This entry searches 16 films with (100) faces for an ionisation energy of 4.837 eV within 0.100 eV, calculating one candidate at a time by r2SCAN in GPAW 26.7.0.

The following table collects the band gaps of the candidates, taken from earlier calculations.

| candidate | crystal structure | film | band gap (eV) |
|---|---|---|---|
| Cd2TeSe(100) | Pmn2_1 | 4.4 Å | 2.59 |
| InHO2(100) | Pmn2_1 | 5.0 Å | 1.95 |
| AlGa4Sb5(100) | Imm2 | 8.8 Å | 0.92 |
| BaCdPF(100) | P4/nmm | 13.1 Å | 1.40 |
| CdHgS2(100) | Pca2_1 | 3.6 Å | 1.73 |
| Al2CuAsSe2(100) | I-4m2 | 3.9 Å | 1.21 |
| Ga2SeS(100) | Pmn2_1 | 9.3 Å | 1.43 |
| SiGe5(100) | I-4m2 | 8.0 Å, H-capped | 1.43 |
| HfNbNO3(100) | P2_1 | 5.0 Å | 2.71 |
| Cu2GeTeS2(100) | Imm2 | 7.8 Å | 0.53 |
| GeSnO4(100) | P-42_1m | 6.9 Å | 2.37 |
| Hg3Te2Se(100) | I-4m2 | 6.8 Å | 0.86 |
| In3SbAsP(100) | Imm2 | 4.4 Å | 1.26 |
| ZrSeO(100) | P4/nmm | 9.1 Å | 1.39 |
| SiSn(100) | Imm2 | 8.4 Å, H-capped | 1.33 |
| ZrHfTi2O8(100) | Imm2 | 10.1 Å | 2.11 |

Earlier results for films with (100) faces show that those with a larger band gap mostly have a higher ionisation energy, and I use this to guide the choice.

Beginning with HfNbNO3(100), I get 7.215 eV.

Since the result lies above the target, I choose a candidate with a smaller band gap. It is Ga2SeS(100) (1.43 eV), and the result is 5.487 eV.

The linear estimate through the last two points is a band gap of 0.95 eV. The nearest candidate still open is AlGa4Sb5(100), with 0.92 eV. The result is 4.845 eV.

With this result the crystal matches the target, and I stop.